### Target ionisation energy within films with (110) faces

This search covers 10 films with (110) faces. It seeks an ionisation energy of 6.27 eV (tolerance 0.08 eV) and calculates it with PBE in GPAW 26.7.0 for one candidate at a time. The geometries come from an earlier relaxation with r2SCAN. Candidates and their band gap, known from earlier calculations:

```
candidate,crystal structure,film,band gap (eV)
BN(110),zinc blende,5.1 Å,2.49
Si3Sn(110),C2/m,"3.9 Å, H-capped",3.09
K2SiF6(110),Fm-3m,5.7 Å,6.80
SnPbO3(110),Cmcm,12.4 Å,1.70
AlSb(110),zinc blende,10.9 Å,0.62
PbSe(110),rock salt,13.2 Å,0.92
CuInS2(110),I-42d,9.7 Å,0.67
ScN(110),zinc blende,5.1 Å,1.10
NaNO2(110),Imm2,12.1 Å,2.46
CdS(110),zinc blende,12.4 Å,1.50
```

Among films with (110) faces, a larger band gap has mostly gone with a higher ionisation energy in earlier results, and the choice follows this.

1. First: SnPbO3(110), with an ionisation energy of 5.28 eV.
2. The result falls short, so the search moves to a larger band gap: BN(110) (2.49 eV) yields 6.28 eV.

The match to 6.27 eV identifies this crystal as the one sought. Two runs were made in all.